Calculations with optB86b-vdW, performed in VASP, are used to determine the share of Te replaced by Se at which LiZnPTe4 (I-4) attains a band gap of 1.61 eV, within 0.06 eV. The structures used here had been relaxed previously with a separate method, PBEsol. Runs are restricted to the settings 0, 50, 75 and 100 %.

At 50 %, the first run yields 0.88 eV. The value lies below the target. To establish the direction, a second run is made at 0 %, with the result 0.41 eV. Since the last step went in the wrong direction, the setting is moved to the other side, to 75 %, giving 1.13 eV. The next run continues in the same direction, to 100 %, as the last step did not go far enough. It gives 1.60 eV. The result 1.60 eV at 100 % meets the target, and the search ends after four runs.

The table below lists each run in the sequence in which it was performed.

| share replaced (%) | band gap (eV) |
|---|---|
| 50 | 0.88 |
| 0 | 0.41 |
| 75 | 1.13 |
| 100 | 1.60 |